Calculations with PBE in GPAW are used to find the biaxial strain in the (0001) plane that gives AlGa5As6 (R3) a mean nearest-neighbour distance of 2.5054 Å, with a tolerance of 0.0010 Å. Runs are available at 0, +1.2, +2.4 and +3.6 % and at no intermediate or further settings.

The first calculation is done at 0 % and gives 2.4895 Å. It is known that stretching a crystal usually moves its atoms apart. With the current value too low, this points to +1.2 % as the next setting. The run gave 2.5050 Å. This is sufficiently close to the target of 2.5054 Å, so the search ends after two runs.